I ask at which biaxial strain in the (0001) plane the band gap of SnSe2 (CdI2 type) reaches 0.696 eV, within 0.006 eV, and answer this with r2SCAN+D3(BJ) calculations in GPAW 26.7.0. All structures were relaxed with PBE+D3(BJ) prior to the calculations reported here. The settings available to me were -1.5, -1, -0.5 and 0 %, and I have no results in between.

At 0 %, the first calculation yields 0.613 eV. My first result, obtained at one limit of the settings, was below the target. With only one direction left to explore, I ran -0.5 % next and obtained 0.658 eV. Drawing a straight line through the two most recent results, I place the target at about -0.92 %. The calculation at -1 %, the closest setting available, yields 0.696 eV. The result agrees with 0.696 eV within the tolerance, which concluded the search. In total I made three runs.